**A step-by-step search among crystals that contain calcium for a target band gap**

The target is a band gap of 2.952 eV, with a tolerance of 0.200 eV. There are 12 crystals that contain calcium to choose from. We calculate them one at a time, with GLLB-SC in GPAW. The crystal structures were relaxed before these calculations. This was done with another method, PBEsol. Each candidate has a known mean atomic mass. The following table lists them.

| candidate | structure | mean atomic mass (u) |
|---|---|---|
| Ca5As3H | P6_3/mcm | 47.4 |
| Ca4SbAsSe | P3m1 | 62.3 |
| Ca3Sb2 | P-3m1 | 72.8 |
| Ca2BiCl | P3m1 | 81.1 |
| Ca2MgC3N6 | C2/m | 18.7 |
| BaCa2F6 | P-3m1 | 36.8 |
| CaZn3S4 | P3m1 | 45.6 |
| Ca4Sb2O | I4/mmm | 60.0 |
| BaCa2As2 | P-3m1 | 73.5 |
| CaTi2PbO6 | Pmm2 | 43.9 |
| CaTiO3 | P4mm | 27.2 |
| CsCaH3 | cubic perovskite | 35.2 |

Earlier results for crystals that contain calcium show a trend. Those with a higher mean atomic mass mostly have a smaller band gap. We use this to guide our choice.

The first candidate is BaCa2F6. Its band gap comes out as 12.485 eV.

The value lies above the target. The next candidate should have a higher mean atomic mass. Ca2BiCl has 81.1 u, and it gives 2.387 eV.

A linear estimate from the last two results places the target near a mean atomic mass of 78.6 u. The closest remaining candidate is BaCa2As2, at 73.5 u, giving 2.932 eV.

This crystal is the one we wanted. The search ends after three runs.